This part searches for a value of the thickness of a film with (110) faces that brings the mean nearest-neighbour distance of AlP (zinc blende) to 2.326 Å. Results within 0.003 Å count as a match. The method is r2SCAN, and the program is VASP 6.6.1. Runs are possible only at the following settings: 3.9, 7.7, 11.6 and 15.5 Å.

I started at 3.9 Å. This gives 2.278 Å.

The first result, taken at the outermost setting, was under the target. The search can only move one way from there, so 7.7 Å followed, giving 2.326 Å.

The target of 2.326 Å is met within the tolerance. The search took two runs.